# Matching a required change in volume per atom within point defects in crystals that contain hafnium

Candidates are taken from 9 point defects in crystals that contain hafnium and calculated one by one with VASP at the PBE+D3(BJ) level, until one has a change in volume per atom within 0.100 % of -1.115 %. The table lists the distance to the site's neighbours of every candidate, taken from earlier calculations.

```
candidate,crystal structure,defect,mean distance to neighbours (Å)
HfSn4Se3S7,Cm,"As-doped, cell of 30 atoms",2.73
HfW3S8,P-6m2,"Nb-doped, cell of 36 atoms",2.46
Hf2Te3Se,P3m1,"Cl-doped, cell of 24 atoms",2.72
Hf3Te2Se4,P-3m1,"As-doped, cell of 36 atoms",2.62
Zr2HfSe6,P-3m1,"Sc-doped, cell of 36 atoms",2.68
ZrHf2TeSe5,P3m1,"Bi-doped, cell of 36 atoms",3.07
HfPtTeSe3,P3m1,"8.33% P, −1% biaxial strain in the (0001) plane",2.38
Hf2TiS6,C2/m,"Bi-doped, cell of 36 atoms",2.74
Hf4Se7S,Cm,"Te-doped, cell of 24 atoms",2.88
```

Earlier results for point defects in crystals that contain hafnium show that those with a larger distance to the site's neighbours mostly have a larger change in volume per atom. This guides the choice of candidates. The search starts with Cl-doped Hf2Te3Se, which gives -0.381 %. The value is too high. As-doped Hf3Te2Se4, whose distance to the site's neighbours is smaller at 2.62 Å, is calculated next and gives -0.865 %. Too high. Next candidate with a smaller distance to the site's neighbours: Nb-doped HfW3S8 (2.46 Å), result 0.497 %. For Nb-doped HfW3S8, the deviation from the target increased despite the trend in distance to the site's neighbours. The rule of thumb does not hold in every case. Since the value is above the target, HfPtTeSe3 with 8.33% P is chosen for its smaller distance to the site's neighbours (2.38 Å). Result: -1.023 %. This crystal is the one that was looked for.